We want the strain along [010] under uniaxial stress that brings the band gap of SiGe2SnO8 (Pm) to 2.689 eV. A deviation of up to 0.020 eV is accepted. The runs use rSCAN, in VASP 6.6.1. The calculations used structures already relaxed with a different method, PBEsol. We can only run the calculations at -4.5, -3, -1.5 and 0 %.

The first run is at 0 %. It gives 2.447 eV. The first setting was the outermost one available. Its value was too low. So the remaining choices all lie on one side. We try −1.5 % next and obtain 2.563 eV. Fit a straight line to the last two points. It meets the target at about −3.1 %. So the next run is at −3 %, the nearest setting, and gives 2.680 eV. This meets the target of 2.689 eV. We stop here.